**Screening crystals that contain gallium by density**

This search goes through 14 crystals that contain gallium one at a time, calculating the density with PET-MAD-S 1.6 in UPET, until one reaches 4.574 g/cm³ within 0.100 g/cm³.

Known values of the mean atomic mass for the candidates are as follows.

| candidate | mean atomic mass (u) |
|---|---|
| Ga3Sb2N (P3m1) | 77.8 |
| AlGa5Sb6 (C222) | 92.2 |
| AlGaAg2S4 (I-4) | 55.1 |
| Ga2In3N5 (C2/m) | 55.4 |
| AlGa2SbAs2 (P3m1) | 73.0 |
| Al3Ga3As4P2 (Cm) | 54.3 |
| LiGaPdF6 (P-31c) | 33.0 |
| Al5Ga2InN8 (P-42m) | 31.3 |
| GaIn2Sb2As (C2) | 103.0 |
| Al2GaAs2P (P3m1) | 50.8 |
| Sc2AlGa3As6 (P31m) | 64.6 |
| Y2Sc4AlGaN8 (P1) | 35.4 |
| Mg2GaAgSe2S2 (Pmn2_1) | 56.0 |
| Ga2SnPbAs2P2 (Cm) | 84.6 |

The choice is guided by earlier results for crystals that contain gallium: in these, a higher mean atomic mass usually comes with a higher density. Starting with Ga2In3N5, we obtain 8.097 g/cm³. That is too high, so next is a crystal with a lower mean atomic mass: Al5Ga2InN8, at 31.3 u. It gives 4.628 g/cm³. This meets the target of 4.574 g/cm³, so it is the crystal in question.